We look for the pressure at which the density of Ni3Cu4 (I4/mmm) reaches 9.589 g/cm³ within 0.030 g/cm³, and answer this with PBEsol calculations in VASP. Calculations are possible at 0, 4, 8, 12 and 16 GPa and at no intermediate or further settings.

A first calculation at 0 GPa gives 9.380 g/cm³. The value so far is too low. Since pressure raises the density, the next run moves to 8 GPa, which gives 9.746 g/cm³. From a linear estimate through the last two runs, the target lies at about 4.6 GPa. The closest setting we can use is 4 GPa, which gives 9.570 g/cm³. With this value inside the tolerance, no further run is needed.

The following table summarises all of these runs in the sequence in which they are carried out.

| pressure (GPa) | density (g/cm³) |
|---|---|
| 0 | 9.380 |
| 8 | 9.746 |
| 4 | 9.570 |